# Finding the pressure that gives ZrNbPb2O6 (P4/mmm) the wanted density

To find the pressure that brings the density of ZrNbPb2O6 (P4/mmm) to 8.77 g/cm³, within a tolerance of 0.03 g/cm³, a sequence of PBEsol calculations was run with VASP. Because runs can be performed only at 0, 4, 8 and 12 GPa, the discussion that follows is confined to these settings.

Starting at 0 GPa, one obtains 8.42 g/cm³.

The result so far was too low, and since pressure raises the density, the next run used 4 GPa, which gave 8.60 g/cm³.

A linear estimate based on the two latest runs gives roughly 7.8 GPa, and the calculation at the closest available setting, 8 GPa, returns 8.76 g/cm³.

This value is within the tolerance of the target, so no further runs were needed, and the search was complete after three runs.